### Searching crystals that contain tin for a crystal with the wanted mean nearest-neighbour distance

I search 9 crystals that contain tin for a mean nearest-neighbour distance of 2.44 Å, within 0.04 Å. Each candidate gets its own PBE calculation in CP2K 2026.2.

The table below lists the mean atomic mass of each candidate, which is already known.

```
candidate	mean atomic mass (u)
BaSrZrSnO6 (Pmmm)	53.1
Si5Ge6Sn (P-4m2)	57.9
Ba3GeSnB6O16 (P1)	34.2
SnSiO4 (P-3m1)	35.1
Hf2SnC (P6_3/mmc)	121.9
AlSn (P6_3/mmc)	72.8
HfSnNO (R3m)	81.8
CdSnTeSe (Cm)	109.4
Ge5Sn3 (P3m1)	89.9
```

Earlier results for crystals that contain tin show that those with a higher mean atomic mass mostly have a larger mean nearest-neighbour distance, and I use that to guide the choice. CdSnTeSe goes first, at 2.88 Å. Too high, so I move to a lower mean atomic mass. AlSn has 72.8 u and comes out at 2.70 Å. The value is too high. Next is BaSrZrSnO6, with a lower mean atomic mass of 53.1 u, and it gives 2.27 Å. A linear estimate places the target at a mean atomic mass near 60.9 u. Among the remaining crystals, Si5Ge6Sn with 57.9 u is closest. It gives 2.45 Å. This lies within the tolerance, so the search ends with this crystal after four runs.